Setting the ionisation energy of MgO (rock salt) through the thickness of a film with (110) faces

The task is to find the thickness of a film with (110) faces at which MgO (rock salt) has an ionisation energy of 4.675 eV, within 0.002 eV. I use PBEsol calculations in VASP for it. Keep in mind that the setup allows 4.5, 7.4, 10.4 and 13.4 Å and nothing else.

My first run is at 7.4 Å. It gives 4.644 eV. That falls short of the target, but one run alone does not show which way to go. At 10.4 Å I get 4.670 eV. The value moves toward the target without reaching it, so I go on to 13.4 Å and get 4.674 eV. That settles it: 13.4 Å gives 4.674 eV, within range of 4.675 eV.